Which of 11 crystals of space group P312 has an elastic constant C11 of 485.38 GPa, within 20.00 GPa? The elastic constant C11 is calculated with PBEsol in the unnamed plane-wave code, one candidate at a time. The volume per atom of every candidate is known from previous calculations and is tabulated as follows.

| candidate | volume per atom (Å³) |
|---|---|
| TiAl10W | 15.534 |
| SrPtTeO6 | 14.144 |
| Al10WMo | 15.146 |
| TiMoN2 | 9.596 |
| ZrMoN2 | 10.848 |
| KMnAgCl6 | 27.203 |
| TaAl10W | 15.540 |
| KNaMnCl6 | 27.865 |
| HfMoN2 | 10.691 |
| SrMnSO6 | 11.579 |
| BaBiAsO6 | 15.400 |

Earlier results for crystals of space group P312 show that those with a larger volume per atom mostly have a lower elastic constant C11. This guides the choice of candidates. Starting with SrMnSO6, the result is 282.07 GPa. This is too low, so a crystal with a smaller volume per atom is taken next: TiMoN2, whose volume per atom is 9.596 Å³. It gives 538.90 GPa. A linear estimate places the target at a volume per atom of about 10.009 Å³. Among the remaining candidates, HfMoN2 is nearest with 10.691 Å³, and its result is 482.52 GPa. This matches the target of 485.38 GPa within the tolerance, so the search is complete.